Finding a target mean nearest-neighbour distance among crystals of space group P4mm

Calculations in VASP 6.6.1 with PBE give the mean nearest-neighbour distance of one candidate at a time. The search covers 11 crystals of space group P4mm. The target is 1.804 Å, within 0.020 Å.

The table lists the known mean atomic mass of each candidate:

| candidate | mean atomic mass (u) |
|---|---|
| FeCoSiGe | 53.9 |
| BaCaSn2O6 | 51.1 |
| SrSn2PbO6 | 62.8 |
| LaB5C | 29.3 |
| Sc3Al2InN6 | 32.3 |
| Mg3Pb3Se4S2 | 89.5 |
| Al3CuPd3Pt | 82.4 |
| Co3Ni3Mo2 | 68.1 |
| KSc2TaO6 | 40.6 |
| Sc2V2SiGe | 48.8 |
| NiPtRu2 | 114.0 |

A rule from earlier results applies to crystals of space group P4mm. Those with a higher mean atomic mass mostly have a larger mean nearest-neighbour distance. So the mean atomic mass guides the choice. We start with Al3CuPd3Pt. The result is 2.621 Å. Above target, so the search turns to a lower mean atomic mass. LaB5C has 29.3 u and gives 1.807 Å. The result matches 1.804 Å within the tolerance. The search among the crystals stops here.